Volume per atom of KNbO3 (cubic perovskite) as a function of strain along [111] under uniaxial stress: locating a target value

The aim is to find the strain along [111] under uniaxial stress at which the volume per atom of KNbO3 (cubic perovskite) reaches 12.749 Å³, to within 0.010 Å³. This is answered with PET-MAD-S 1.6 calculations in UPET. It should be borne in mind that the workflow permits runs at -1.2, 0, +1.2 and +2.4 % alone.

Run one is made at 0 % and gives 12.818 Å³. The value so far is too high. Since stretching a crystal usually gives it more volume, the next setting lies on the side this indicates, and -1.2 % gives 12.748 Å³. This is within tolerance of the target, so the search ends here. An interpolation between runs places the exact value of 12.749 Å³ at around -1.18 %.